# Biaxial strain in the (111) plane and the mean nearest-neighbour distance of Mn3S4 (Fd-3m)

Calculations with PBE in VASP show at which biaxial strain in the (111) plane the mean nearest-neighbour distance of Mn3S4 (Fd-3m) comes to 2.352 Å, within 0.002 Å. The available settings are 0, +1.2, +2.4 and +3.6 %. No others can be used.

A first run at 0 % gives 2.337 Å.

The current result is too low. Because stretching a crystal usually moves its atoms apart, the search turned to +1.2 %, which gave 2.352 Å. The result lies within the tolerance. No further runs are needed.